Question: which of 12 crystals that contain nickel has a Young's modulus of 194 GPa, within 2 GPa? The Young's modulus is calculated one candidate at a time with MEAM in LAMMPS.

The candidates and their volumes per atom, as found in earlier calculations, are as follows.

| candidate | volume per atom (Å³) |
|---|---|
| MnFe2Ni5 (Cmmm) | 11.413 |
| Fe7Ni2 (P-31m) | 11.668 |
| MnFe2Co2Ni7 (P2/m) | 11.252 |
| Fe3CoNi8 (C2/m) | 11.237 |
| Ni3Pd (C2/m) | 12.056 |
| Ni3Pd (Pmmn) | 12.077 |
| Ni5Pd (P2/m) | 11.726 |
| Fe3Co2Ni (P2/m) | 11.594 |
| MnFe2Co8Ni (Cmm2) | 11.280 |
| NiPd (P-3m1) | 13.119 |
| FeCoNi2 (Cmmm) | 11.266 |
| Ni2Pd (I4/mmm) | 12.368 |

Earlier results for crystals that contain nickel show that those with a larger volume per atom mostly have a lower Young's modulus. This guides the choice of the next candidate.

The first candidate is Ni5Pd. Its Young's modulus comes out as 212 GPa. Too high. Ni3Pd (Pmmn), whose volume per atom is 12.077 Å³, is larger in volume per atom and gives 200 GPa. A straight line through the last two results puts the target at a volume per atom of about 12.252 Å³. Nearest remaining: Ni2Pd (12.368 Å³), which gives 195 GPa. This crystal matches the target within the tolerance, which ends the search after three runs.